Searching films that contain tellurium for a target electron affinity

We screen 9 films that contain tellurium for an electron affinity of 3.431 eV, with a tolerance of 0.010 eV. Each calculation uses revPBE in GPAW and treats a single candidate. The geometries come from an earlier relaxation with PBEsol.

For each candidate, the band gap is known from previous calculations. These values are shown below.

```
candidate           crystal structure                    film  band gap (eV)
MgZnCdTe3(10-10)               P6_3mc                   7.7 Å            1.8
ZnCdTeSe(11-20)                  P3m1                   8.5 Å            1.7
Zn2TeSe(110)                        –  8 Å, Te at the surface            1.8
SnTe(001)                   rock salt                   9.4 Å            0.3
WSnTe2S2(110)                    Imm2                   5.4 Å            0.5
Zn2TeS(11-20)                     R3m                   8.1 Å            2.0
ZnSnTeC(11-20)                    R3m                   3.8 Å            1.4
Ge3Sn3Te3SeS2(010)                 Cm                   6.2 Å            0.6
Mg2Zn2TeSe3(11-20)                  –  8 Å, Te at the surface            2.5
```

In earlier results for films that contain tellurium, a larger band gap usually accompanies a smaller electron affinity. Candidates are chosen with this in mind.

1. We start with Mg2Zn2TeSe3(11-20), which gives 3.340 eV.
2. The value lies below the target, so we move to a smaller band gap. MgZnCdTe3(10-10) has 1.8 eV and gives 3.426 eV.

With this result inside the tolerance, the search identifies this crystal and stops.